The aim is to find the strain along [11-20] under uniaxial stress at which ScZnGaO4 (R3m) has a band gap of 2.10 eV, within 0.01 eV. Each run is a PBE calculation in VASP 6.6.1. Runs can only be done at -4.5, -3, -1.5 and 0 %.

At -3 %, the first value is 2.16 eV. That is too high. One run does not show which way to go, so a second run is made at 0 %. It gives 2.26 eV. A straight line through the last two points crosses the target at about -4.8 %. Of the available settings, -4.5 % is nearest. It gives 2.10 eV. This result is close enough to the target, so no further run is needed.